We look for the strain along [010] under uniaxial stress that brings the volume per atom of ZrHf2Si2GeN8 (C2) to 11.924 Å³, with a tolerance of 0.005 Å³. Each run uses PBEsol in VASP. Only the settings -1, 0, +1 and +2 % are available for runs.

The first run, at 0 %, gives 11.893 Å³.

The current value is too low. From physics we know that stretching a crystal usually gives it more volume, so +1 % is the sensible next choice. It yields 11.926 Å³. That meets the target within the tolerance. The search ends here, after two runs.